The aim is a bulk modulus of 80 GPa, within 2 GPa, among 9 crystals that contain arsenic. Each candidate gets its own PET-OMat-S calculation in UPET.

Mean nearest-neighbour distances for each candidate, from earlier calculations:

```
candidate    structure  mean nearest-neighbour distance (Å)
GaIn4Sb3As2         Cm                               2.6751
Ga3In2Sb4As         Cm                               2.6534
Sc5As4Se          I4/m                               2.7102
Al6AsP5           C222                               2.3931
RuAsN           Pmn2_1                               1.9811
GaAs          wurtzite                               2.4886
Ga8SbAs2P5         R3m                               2.4127
InBAsP            Pmm2                               2.2014
In3AsP2             Pm                               2.5942
```

Within crystals that contain arsenic, earlier results mostly pair a larger mean nearest-neighbour distance with a lower bulk modulus. The selection follows this.

1. First candidate: GaIn4Sb3As2, with a bulk modulus of 42 GPa.
2. Too low. Next is Ga8SbAs2P5, which has a smaller mean nearest-neighbour distance (2.4127 Å), giving 64 GPa.
3. The two most recent results, joined by a straight line, point to a mean nearest-neighbour distance of roughly 2.2219 Å. InBAsP, with 2.2014 Å, is the nearest remaining candidate, and its calculation gave 81 GPa.

Close enough to 80 GPa. This crystal is the one, found after three runs.